The question is which of 11 crystals of space group P4/nmm that contain antimony has a formation energy of -0.57 eV/atom, within 0.07 eV/atom. I calculated the formation energy one candidate at a time with MACE-MPA-0 in MACE 0.3.16.

Earlier calculations give the volume per atom of each candidate, listed in the table below.

```
candidate  volume per atom (Å³)
CrSbN                     15.74
LaSbSe2O                  24.27
LiAuSb                    23.09
MoSbN                     17.33
PaSb2                     27.31
KCdSb                     33.19
NaMgSb                    27.70
YAuSb2                    24.28
NaCaSb                    33.71
TaSiSb                    18.29
La2SbTe3                  31.95
```

Earlier results for crystals of space group P4/nmm that contain antimony suggest that the formation energy is mostly lower when the volume per atom is larger. That guided my choice.

For LiAuSb, my first candidate, the formation energy is -0.22 eV/atom.

This is too high, so a crystal with a larger volume per atom is next: PaSb2, with 27.31 Å³. It gives -0.53 eV/atom.

That does it: PaSb2 gives -0.53 eV/atom, close enough to -0.57 eV/atom. It took two runs.